Target: a maximum zone-centre phonon frequency without LO shift of 510.02 cm⁻¹, within 20.00 cm⁻¹, among 13 crystals of space group P3m1. Candidates were calculated one by one with PBEsol in the unnamed code. The volume per atom of each candidate is already known from earlier calculations:

\begin{tabular}{lr}
\hline
candidate & volume per atom (Å³) \\
\hline
AlIn3Sb3N & 28.032 \\
ZrHf2C2N & 12.133 \\
Ga6Sb3As2P & 25.125 \\
HfMoCN & 10.951 \\
InAuPdGe & 19.144 \\
Al6PN5 & 11.748 \\
Si7Ge & 20.317 \\
Al2GaInN4 & 11.884 \\
MgHgO2 & 14.341 \\
Zn3HgS4 & 20.612 \\
In2CS & 20.583 \\
Mg2ZnCdSe4 & 25.684 \\
Al2CuAg & 14.966 \\
\hline
\end{tabular}

For crystals of space group P3m1, earlier results show that a larger volume per atom mostly goes with a lower maximum zone-centre phonon frequency without LO shift. The choice of candidate follows this. The first candidate is Al2GaInN4, with a maximum zone-centre phonon frequency without LO shift of 781.23 cm⁻¹. Above the target, hence a larger volume per atom: Si7Ge, with 20.317 Å³, gives 496.87 cm⁻¹. This is the crystal sought, so the search ends here.